Using LDA in VASP, runs on Li2MnO3 (C2/m) are made at several values of pressure until the volume per atom comes to 7.205 Å³, within 0.030 Å³. It should be recorded that runs were possible at 0, 3, 6, 9 and 12 GPa and at no other settings.

A first calculation was made at 0 GPa. It gave 7.784 Å³. Given that pressure lowers the volume per atom, a value that is too high indicates on which side the next setting should lie. Accordingly, 6 GPa was chosen and gave 7.465 Å³. A linear estimate from the last two results places the target near 10.9 GPa. The run at 12 GPa, the closest setting available, gave 7.205 Å³. The target is thus met within the tolerance, and the search concludes.

The runs described above are listed below in the order in which they were carried out.

| pressure (GPa) | volume per atom (Å³) |
|---|---|
| 0 | 7.784 |
| 6 | 7.465 |
| 12 | 7.205 |